### Screening point defects in crystals that contain oxygen for a target change in volume per atom

Which of 12 point defects in crystals that contain oxygen has a change in volume per atom of 2.20 %, to within 0.20 %? We calculate the change in volume per atom with HSE06 in the unnamed plane-wave code, one candidate at a time.

Earlier calculations have already provided the distance to the site's neighbours for all candidates. They are collected in the following table.

```
candidate  crystal structure                      defect  mean distance to neighbours (Å)
CaV2O6                  C2/m   S-doped, cell of 54 atoms                            2.044
Ta2O5                   Pmmn                    12.5% Sb                            1.974
TiO2                    Pnma  Hf-doped, cell of 24 atoms                            2.063
TaNO                    C2/m  Na-doped, cell of 48 atoms                            2.532
SrSc2O4                 Cmcm  Pb-doped, cell of 42 atoms                            2.322
ZnWO4                   P2/c  Ag-doped, cell of 24 atoms                            2.239
ZnAlNO                Pca2_1   C-doped, cell of 32 atoms                            1.969
La2MgHfO6             P2_1/c                     8.33% N                            2.340
BaTiO3                  Amm2                    12.5% Zr                            2.094
MgTi2O5                 Cmcm   S-doped, cell of 48 atoms                            2.358
MgO                rock salt  Pt-doped, cell of 54 atoms                            2.229
AlAgO2                Pna2_1   P-doped, cell of 32 atoms                            2.323
```

We let earlier results for point defects in crystals that contain oxygen guide the choice. In those, a larger distance to the site's neighbours mostly came with a larger change in volume per atom.

First we calculate P-doped AlAgO2 and find 3.86 %. This is too high, so we turn to a crystal with a smaller distance to the site's neighbours: BaTiO3 with 12.5% Zr, whose distance to the site's neighbours is 2.094 Å. It gives 1.53 %. This is too low, so we turn to a crystal with a larger distance to the site's neighbours: Pt-doped MgO, whose distance to the site's neighbours is 2.229 Å. It gives 1.48 %. The value for Pt-doped MgO lies further from the target, which the rule of thumb did not predict. So the distance to the site's neighbours is not all that matters, and we go on. Since we are below the target, we choose a crystal with a larger distance to the site's neighbours. Pb-doped SrSc2O4, at 2.322 Å, gives 2.20 %. This crystal meets the requirement, which completes the search.